**Screening films that contain platinum for a target density of states near the Fermi level**

Which of 13 films that contain platinum reaches a density of states near the Fermi level of 0.33 states/eV per atom within 0.04 states/eV per atom? We answer this by calculating each candidate in turn with WC in SIESTA. From earlier calculations, the mean nearest-neighbour distance of each candidate is known:

| candidate | crystal structure | film | mean nearest-neighbour distance (Å) |
|---|---|---|---|
| NiPtSi2(010) | Pmn2_1 | 10.8 Å | 2.34 |
| FePt2Ru(110) | – | 8 Å, Ru at the surface | 2.60 |
| NiCu3Pt(001) | – | 13 Å, Ni at the surface | 2.46 |
| Al4CuPt(100) | I422 | 12.2 Å | 2.52 |
| Cu4Pt(001) | – | 13 Å, Cu at the surface | 2.50 |
| Cu3AgPt(001) | – | 13 Å, Ag at the surface | 2.56 |
| MnFePt2(110) | – | 8 Å, Mn at the surface | 2.65 |
| FePt(110) | – | 8 Å, Fe at the surface | 2.62 |
| Cu3AuPt(001) | – | 13 Å, Au at the surface | 2.56 |
| PtSn2(111) | fluorite | 7.4 Å | 2.79 |
| PdPtRh2(110) | – | 8 Å, Pt at the surface | 2.67 |
| PdPtSiGe(100) | Pmn2_1 | 5.4 Å | 2.43 |
| FeCoPt2(110) | – | 8 Å, Co at the surface | 2.54 |

Earlier results for films that contain platinum show that those with a larger mean nearest-neighbour distance mostly have a higher density of states near the Fermi level. This guides the choice of candidates.

1. The first candidate is Cu3AgPt(001), and its density of states near the Fermi level comes out as 0.38 states/eV per atom.
2. Too high. The next candidate, FeCoPt2(110), has a smaller mean nearest-neighbour distance (2.54 Å) and yields 1.10 states/eV per atom.
3. Contrary to the rule of thumb, FeCoPt2(110) takes the value further from the target. The mean nearest-neighbour distance alone does not decide the outcome, and we continue. Since the value lies above the target, we choose a smaller mean nearest-neighbour distance and calculate NiPtSi2(010) (2.34 Å), which gives 0.34 states/eV per atom.

The search therefore ends with this crystal after three runs.